I search 11 crystals of space group P4/mmm that contain chlorine for a volume per atom of 41.827 Å³, allowing 0.900 Å³. One candidate at a time, I compute the volume per atom with PET-OMat-S in UPET. The mean atomic mass of each candidate is already known and listed below.

| candidate | mean atomic mass (u) |
|---|---|
| Cu4BN2Cl | 41.1 |
| VClF2 | 31.1 |
| LiCuCl2 | 35.3 |
| K3BaSe2Cl | 64.0 |
| KCuCl2 | 43.4 |
| Rb2LuTlCl6 | 76.3 |
| CsSnIBrCl | 98.8 |
| NaCuCl2 | 39.4 |
| NaAuCl2 | 72.7 |
| Cs2GePbCl6 | 75.8 |
| BaSrPCl | 72.8 |

In earlier results for crystals of space group P4/mmm that contain chlorine, the volume per atom is mostly larger when the mean atomic mass is higher. This tells me which candidate to try.

The first candidate is Cs2GePbCl6. Its volume per atom is 34.328 Å³. The value is too low, so the next candidate is CsSnIBrCl, with a higher mean atomic mass of 98.8 u. It yields 42.309 Å³. This crystal is the answer, and I need no further candidates.